# Strain along [001] under uniaxial stress needed for a target transverse strain of ZrRuP (Pnma)

Task: set the strain along [001] under uniaxial stress so that the transverse strain of ZrRuP (Pnma) is −0.289 %, within 0.030 %. Method: PET-MAD-S 1.6. Program: UPET 0.3.1. Calculations can be done at -1, -0.5, +0.5 and +1 % and at no other setting.

Run 1 is at −1 %. It gives 0.325 %. The value so far is too high. Since a crystal that is stretched in one direction usually shrinks across it, the next setting is +0.5 %. It gives −0.130 %. Drawing a straight line through the last two results points to about +1.02 %. The next run is at +1 %, the nearest possible. It gives −0.279 %. This matches −0.289 % within the tolerance. The search stops after three runs.